One at a time, candidates from 9 crystals that contain strontium are calculated with PBE in Quantum ESPRESSO until one shows a maximum zone-centre phonon frequency without LO shift of 234.42 cm⁻¹, within 8.00 cm⁻¹.

For all candidates, the mean atomic mass is known beforehand. It is listed below.

| candidate | structure | mean atomic mass (u) |
|---|---|---|
| BaSr3F8 | Pm-3m | 46.0 |
| SrLi3GaTe4 | P-43m | 76.5 |
| RbSrIBr2 | P4/mmm | 92.0 |
| BaSrSeO | P4/mmm | 80.0 |
| BaSrSO | P4/mmm | 68.3 |
| BaSrTeO | P4/mmm | 92.1 |
| SrLi3InTe4 | P-43m | 81.5 |
| SrSe | rock salt | 83.3 |
| SrZn2N2 | P-3m1 | 49.3 |

Earlier results for crystals that contain strontium show that those with a higher mean atomic mass mostly have a lower maximum zone-centre phonon frequency without LO shift. This relation guides the choice among the candidates.

The search starts with BaSr3F8, which gives 344.03 cm⁻¹.

To bring the value down, a crystal with a higher mean atomic mass is needed. BaSrSO, with 68.3 u, gives 230.77 cm⁻¹.

The result agrees with 234.42 cm⁻¹ within the tolerance, which identifies this crystal as the one sought.